The question was at which biaxial strain in the (001) plane CoNi2RuSi8 (P2/m) would have a density of 5.08 g/cm³, to within 0.01 g/cm³. Calculations with PET-OMat-S in UPET 0.3.1 were used to answer it. Calculations could be done only for the settings -2.4, -1.2, 0, +1.2 and +2.4 %, and no values between or beyond these were available.

The first run, at -2.4 %, gave 5.15 g/cm³. At this point the value was too high. From physics, stretching a crystal usually lowers its density. Following this, -1.2 % was run next and gave 5.11 g/cm³.

A straight line through the last two runs reached the target at about -0.3 %. The nearest available setting was 0 %, which gave 5.08 g/cm³. This was within the tolerance of the target, so the search ended.